Which of 10 crystals that contain selenium has a density of 6.3 g/cm³, within 0.1 g/cm³? To answer this, the density was calculated one candidate at a time using SevenNet-0 in SevenNet. For each candidate, the mean atomic mass is already known, as shown in the table below.

| candidate | mean atomic mass (u) |
|---|---|
| ZrHfSeC (R3m) | 90.2 |
| Nb2Se3 (P2_1/m) | 84.5 |
| Mg3SeO2 (P-3m1) | 30.6 |
| CeSeO (half-Heusler) | 78.4 |
| Al3GaTe2Se2S2 (P1) | 62.8 |
| Hg2TeSe (P3m1) | 151.9 |
| GaAgSe2 (P-4m2) | 83.9 |
| Pb4SeS3 (P4/mmm) | 125.5 |
| ZnBe3SeO3 (Pm) | 27.4 |
| Zn5Se2S3 (Cm) | 58.1 |

The choice of candidates was guided by earlier results for crystals that contain selenium, which show that those with a higher mean atomic mass mostly have a higher density as well.

I started with Al3GaTe2Se2S2, and its density comes out as 3.7 g/cm³. Since the result is too low, I chose a crystal with a higher mean atomic mass next, namely Pb4SeS3 (125.5 u), and it gives 7.5 g/cm³. Because the last result is too high, ZrHfSeC was taken next, as its mean atomic mass of 90.2 u is lower, and the calculation gives 9.1 g/cm³. The value for ZrHfSeC moved away from the target instead of toward it, so the mean atomic mass is not the whole story, and further candidates were tried. Because the last result is too high, CeSeO was taken next, as its mean atomic mass of 78.4 u is lower, and the calculation gives 6.3 g/cm³. Since this result lies within the tolerance, this crystal is the one being looked for, and the search was complete after four runs.